# Screening crystals of space group Imm2 by formation energy

The target is a formation energy of -1.753 eV/atom, with a tolerance of 0.100 eV/atom. We compute candidates from 11 crystals of space group Imm2 one after the other, using r2SCAN in VASP 6.6.1.

We take the mean nearest-neighbour distance of each candidate from earlier calculations and collect it in the table below.

| candidate | mean nearest-neighbour distance (Å) |
|---|---|
| HfTaSiO6 | 1.99 |
| Si7Ge3Sn4 | 2.47 |
| Si2SnCO8 | 1.57 |
| Ta2AsP | 2.55 |
| Cs2Al2As2O7 | 1.97 |
| TiTaVN3 | 2.10 |
| Si5Sn | 2.39 |
| Hf2Al3C2N3 | 2.11 |
| ZnHg2Te3 | 2.71 |
| Zn2CdS3 | 2.36 |
| Zr8Te3SeN8 | 2.34 |

For crystals of space group Imm2, earlier results link a larger mean nearest-neighbour distance with a higher formation energy in most cases. The next choice relies on this. Candidate one is Ta2AsP, which yields -0.812 eV/atom. Too high. Next comes Zr8Te3SeN8, with a smaller mean nearest-neighbour distance of 2.34 Å. We obtain -1.746 eV/atom. This crystal is the one the search looks for, and the search ends after two runs.